Progress on finding the biaxial strain in the (001) plane that gives HfN (zinc blende) the wanted density

We have been determining, by calculation with PBEsol in Quantum ESPRESSO 7.5, which biaxial strain in the (001) plane gives HfN (zinc blende) a density of 10.957 g/cm³ to within 0.030 g/cm³. Our runs are restricted to -2.4, -1.2, 0, +1.2 and +2.4 %, which means any answer must come from among these points.

Our starting point was 0 %, where the calculation gave 11.092 g/cm³.
The value obtained so far was too high, and since stretching a crystal usually lowers its density, the search moved to +2.4 %, which gave 10.841 g/cm³.
A straight line through the last two runs reaches the target at about +1.3 %. The nearest available setting is +1.2 %, and the run there gave 10.963 g/cm³.
This lies within the tolerance, so the search ended here after three runs.

The runs discussed in this report are summarised below, arranged in the order in which they were performed.

```json
[
  {"strain (%)": 0, "density (g/cm³)": 11.092},
  {"strain (%)": 2.4, "density (g/cm³)": 10.841},
  {"strain (%)": 1.2, "density (g/cm³)": 10.963}
]
```